Target for SrBiSbO6 (P312): a maximum zone-centre phonon frequency without LO shift of 665 cm⁻¹, within 4 cm⁻¹. I vary the pressure and calculate each setting with PBEsol in the unnamed code. I can only run the calculations at 0, 5, 10, 15 and 20 GPa.

The first setting I try is 0 GPa. Result: 618 cm⁻¹. Result of the first run too low, and that run used the extreme setting at its end of the range. So I can only move one way. 5 GPa gives 643 cm⁻¹.

From a straight line through the last two runs the target should lie at about 9.4 GPa. At 10 GPa, the closest I can use, I get 666 cm⁻¹. That is inside the tolerance, and I need no further runs.